## A target electron affinity among films that contain phosphorus

Among 10 films that contain phosphorus, a crystal with an electron affinity of 4.698 eV within 0.040 eV is sought. The electron affinity is calculated for one candidate at a time, with PBE in Quantum ESPRESSO 7.5.

Listed below is the band gap of every candidate, as known from earlier calculations.

| candidate | crystal structure | film | band gap (eV) |
|---|---|---|---|
| B4PN3(010) | Cm | 6.8 Å | 1.211 |
| Al2InP3(100) | Cmc2_1 | 12.0 Å | 1.786 |
| AlGa2In2P5(11-20) | R3m | 8.0 Å | 1.409 |
| AlIn4As4P(11-20) | R3m | 4.3 Å | 1.693 |
| Al2GaAs2P(010) | Cm | 10.0 Å | 0.894 |
| Al2PN(11-20) | R3m | 7.0 Å | 1.355 |
| Ga5As4P(11-20) | R3m | 4.0 Å | 1.594 |
| AlGa2P2N(100) | Imm2 | 5.5 Å | 0.344 |
| GaInSbP(11-20) | R3m | 8.6 Å | 0.853 |
| Al2Ga3AsP4(11-20) | R3m | 5.9 Å | 0.510 |

Earlier results for films that contain phosphorus show that those with a larger band gap mostly have a smaller electron affinity. For films that contain phosphorus, this is used to guide the choice.

A value of 3.947 eV is calculated for the first candidate, GaInSbP(11-20).

A smaller band gap is sought because the last value is too low. The candidate AlGa2P2N(100) (0.344 eV) is taken and gives 4.721 eV.

The crystal sought is thereby found, and no further candidates are examined.